## The biaxial strain in the (001) plane required for a prescribed minimum direct gap in LiZnP (half-Heusler)

For LiZnP (half-Heusler), I determine with G0W0@PBE calculations in VASP 6.6.1 the biaxial strain in the (001) plane at which the minimum direct gap comes to 1.96 eV within 0.02 eV. The geometries come from an earlier relaxation with PBE, not from the method used for the properties. The settings available to me were -2, -1, 0, +1 and +2 %, and I have no results in between.

I start at 0 % and obtain 2.21 eV.

This is too high, and a single run does not show which direction to take, so I run a second calculation at +2 %. It gives 1.95 eV. This matches the target of 1.96 eV within the tolerance, so I stopped the search after two runs.